**How I found the strain along [0001] under uniaxial stress for a chosen density in GaCuPCl (R3m)**

At what strain along [0001] under uniaxial stress does GaCuPCl (R3m) reach a density of 4.06 g/cm³, within 0.01 g/cm³? I worked it out with PET-MAD-S 1.6 calculations in UPET. The only settings I can do runs at are 0, +1.5, +3 and +4.5 %.

I started at +4.5 % and got 3.98 g/cm³. So far the value is too low. We know that stretching a crystal usually lowers its density, so the next setting I tried was +3 %. It gave 4.02 g/cm³. A straight line through the last two runs reaches the target at about +1.5 %. The nearest setting I can use is +1.5 %, which gives 4.06 g/cm³. That falls inside the tolerance, and the search took three runs in total.